Search over biaxial strain in the (0001) plane for a target basal-plane lattice thermal conductivity at 300 K in ScAgO2 (P6_3/mmc)

The target is a basal-plane lattice thermal conductivity at 300 K of 15.9 W/(m K) ± 0.2 W/(m K) for ScAgO2 (P6_3/mmc). The biaxial strain in the (0001) plane is varied, and each setting is evaluated with PBEsol in Quantum ESPRESSO. Runs can be carried out at -1, -0.5, 0, +0.5 and +1 % and at no other settings.

The search was started at 0 %, where a value of 16.9 W/(m K) was obtained. As the result lies above the target and the trend is not yet known, a second point was calculated at -0.5 %, with the result 17.9 W/(m K). Joining the last two results by a straight line puts the target at roughly +0.50 %. At +0.5 %, the nearest available setting, the result was 15.8 W/(m K). The required value of 15.9 W/(m K) is reproduced within the tolerance. No further settings were tried.